Problem: find a crystal among 14 crystals of space group P3m1 with an elastic constant C13 of 59.71 GPa, within 5.00 GPa. Method: calculate the elastic constant C13 with PET-OMAD-S in UPET, candidate by candidate. We begin from earlier calculations, which give the following volume per atom for the candidates.

| candidate | volume per atom (Å³) |
|---|---|
| GeSn2Se2S | 23.915 |
| Al3AsPN | 17.515 |
| AuGe2SbTe5 | 26.486 |
| AlGa2N3 | 11.085 |
| ZrW2MoN4 | 10.380 |
| Ti2TaW3 | 15.986 |
| Si7Ge4PbC4 | 15.433 |
| Cd8Te3Se4S | 29.897 |
| AlGePbH | 18.680 |
| PdPtSbP | 18.053 |
| InAu2Pd | 17.554 |
| Y2AlInN4 | 15.393 |
| ScAlBN3 | 10.126 |
| Al3In3PN5 | 14.029 |

For crystals of space group P3m1, earlier results show that volume per atom and elastic constant C13 mostly move in opposite directions: a larger volume per atom usually means a lower elastic constant C13. The choice follows from this. We begin with Al3In3PN5. Its elastic constant C13 comes out as 116.41 GPa. This is too high, so the next candidate should have a larger volume per atom: AlGePbH, with 18.680 Å³. It gives 38.10 GPa. From a straight line through the two latest results, we expect the target near a volume per atom of 17.397 Å³. The nearest remaining candidate is Al3AsPN, with 17.515 Å³, which gives 58.46 GPa. Its value matches the target of 59.71 GPa within the tolerance, and the search stops after three runs.